Reaching a target density in Mg2ScGa3O8 (Cm) by varying the biaxial strain in the (001) plane

To find the biaxial strain in the (001) plane at which Mg2ScGa3O8 (Cm) has a density of 4.479 g/cm³, within 0.006 g/cm³, a series of PBE calculations was run in VASP. Runs can be performed at -1.5, -0.75, 0, +0.75 and +1.5 %, and at no settings in between.

The search begins at 0 %, with a result of 4.508 g/cm³. At this point the result is too high. It is known that stretching a crystal usually lowers its density. This points the search toward +0.75 %, where the value is 4.477 g/cm³. The result lies within the tolerance, and the search is complete after two runs. If one interpolates between the runs, 4.479 g/cm³ is obtained exactly at approximately +0.702 %.